Screening crystals of four elements for a required band gap

This search covers 10 crystals of four elements. The goal is a band gap of 3.280 eV within 0.100 eV, and candidates are calculated one after another using PBEsol in GPAW 26.7.0.

The mean atomic mass is already known for every candidate and is listed below.

| candidate | mean atomic mass (u) |
|---|---|
| Ge4TeSe2S5 (Cm) | 61.4 |
| HfAl2W3C2 (P3m1) | 101.0 |
| NaInTeSe (C2/m) | 86.1 |
| AlAuTeSe (P4/nmm) | 107.6 |
| Cs4Sn3PbBr12 (Im-3m) | 102.7 |
| ScAl2BiO6 (I-42m) | 40.4 |
| ZrNbNi4Si4 (Cmmm) | 53.1 |
| TiPt2Te2Se4 (C2/m) | 112.1 |
| BaZr2SnO6 (Pmm2) | 53.4 |
| Mg6WTeO12 (R-3) | 32.5 |

Earlier results for crystals of four elements show that those with a higher mean atomic mass mostly have a smaller band gap. We use this to guide the choice of the next candidate. Starting with ScAl2BiO6, we obtain 2.603 eV. Since the value is too low, the next choice is Mg6WTeO12, whose mean atomic mass of 32.5 u is lower. It yields 3.334 eV. This crystal falls within the tolerance of the target, so the search ends with it.